**Finding the pressure that gives MgTiO3 (R-3) a chosen maximum zone-centre phonon frequency without LO shift**

At which pressure does the maximum zone-centre phonon frequency without LO shift of MgTiO3 (R-3) reach 696.05 cm⁻¹, within 2.00 cm⁻¹? Calculations with PET-OMAD-S in UPET answer this. Calculations are available only at the following settings: 0, 2.5, 5 and 7.5 GPa.

A first run at 2.5 GPa yields 705.36 cm⁻¹. The value is too high. Since one run cannot tell us in which direction to move, we try a second setting, 0 GPa, and obtain 695.51 cm⁻¹. This lies close enough to the target, and we stop here. Interpolated between the runs, the value would equal 696.05 cm⁻¹ at about 0.14 GPa.